Which biaxial strain in the (0001) plane gives W4TeSe7 (P3m1) a volume per atom of 20.048 Å³, allowing 0.050 Å³? The answer comes from calculations with PBE+D3(BJ), run in VASP 6.6.1. Runs can only be done at -1, 0, +1 and +2 %. Nothing in between is available.

Starting at 0 %, the calculation returns 20.378 Å³. So far the result is too high. It is known that stretching a crystal usually gives it more volume. This points to -1 % as the next setting, and it gives 20.053 Å³. The target of 20.048 Å³ is met within the tolerance, and the search finishes after two runs.